The task is to find the strain along [001] under uniaxial stress at which the band gap of AlGa3O6 (Cm) reaches 2.792 eV, within 0.006 eV. This is determined by calculations with PBE+D3(BJ) in GPAW. The calculations were performed on structures previously relaxed with PBEsol. Runs are limited to -2, -1, 0, +1 and +2 %.

The first run, at +2 %, gives 2.666 eV. Starting from an end setting gave a result that is too low. The search therefore proceeds in the one direction left open, to 0 %, where the result is 2.743 eV. A straight line through the last two points meets the target at about −1.3 %, so the next run is at −1 %, the nearest available setting. It gives 2.775 eV. The linear estimate is −1.5 %. The next run is therefore at −2 %, and it gives 2.791 eV. This meets the target of 2.792 eV within the tolerance, and the search stops here.